**LaYAl2O6 (R32): solving for the biaxial strain in the (0001) plane at a wanted strain normal to the plane**

Target: strain normal to the plane of LaYAl2O6 (R32) equal to −0.31 % within 0.07 %, varying biaxial strain in the (0001) plane. Method PBE, code VASP 6.6.1. Only -1.5, -0.75, +0.75 and +1.5 % can be run, and nothing in between.

A first run at −1.5 % yields 0.74 %. The last value is too high, and a crystal that is stretched in a plane usually gets thinner across it. The next setting is therefore −0.75 %, with a result of 0.36 %. A straight-line estimate through the last two runs gives about +0.57 %. Running the nearest setting, +0.75 %, yields −0.35 %. This meets the target within the tolerance. Total: three runs.